## The minimum direct gap of Zn6Cd2Te2SeS5 (Cmm2) as a function of the biaxial strain in the (001) plane

The question is at which biaxial strain in the (001) plane the minimum direct gap of Zn6Cd2Te2SeS5 (Cmm2) reaches 1.10 eV, within 0.01 eV. Calculations with PBE+D3 in SIESTA 5.4.2 provide the answer. All calculations start from geometries that had been relaxed with PBE. Calculations are available only at -1, 0, +1 and +2 %, so the search is confined to these settings.

At 0 %, the initial run yields 1.03 eV.
This is too low, and a single run does not show in which direction to move, so a second calculation is made at +2 %. It gives 1.09 eV.
This lies within the tolerance, and the search ended there.